Searching crystals that contain antimony for a target minimum direct gap

Goal of this workflow: among 12 crystals that contain antimony, find one whose minimum direct gap is within 0.05 eV of 1.50 eV. The candidates are calculated one at a time in VASP at the HSEsol level. The structures used here were relaxed beforehand with r2SCAN. To guide the choice, here is the known mean atomic mass of each candidate.

| candidate | structure | mean atomic mass (u) |
|---|---|---|
| Al2Ga3InSb6 | P3m1 | 92 |
| AlGa3SbP3 | Pmm2 | 56 |
| K2LiSbCl6 | Fm-3m | 42 |
| InCdSbS | R3m | 95 |
| SrMnSbF | P4/nmm | 71 |
| Li2BiSbO4 | Pmma | 51 |
| AlGa6InSb8 | F-43m | 96 |
| AlGaSbAs | Pmm2 | 73 |
| Al5SbAs2P2 | R3m | 47 |
| Ga4Sb3P | Pmm2 | 84 |
| GaIn2Sb3 | Imm2 | 111 |
| CsSb | P2_12_12_1 | 127 |

The search draws on a trend seen in earlier results for crystals that contain antimony: a higher mean atomic mass mostly comes with a smaller minimum direct gap. For InCdSbS, the first candidate, we get 0.15 eV. We need to go up, so we try AlGa3SbP3, whose mean atomic mass of 56 u is lower. The calculation gives 1.42 eV. Going by a straight line through the last two points, the target should sit at a mean atomic mass of about 54 u. The best match still available is Li2BiSbO4, with 51 u. Its result is 1.47 eV. Since the value is within the tolerance, this is the crystal the search was meant to find.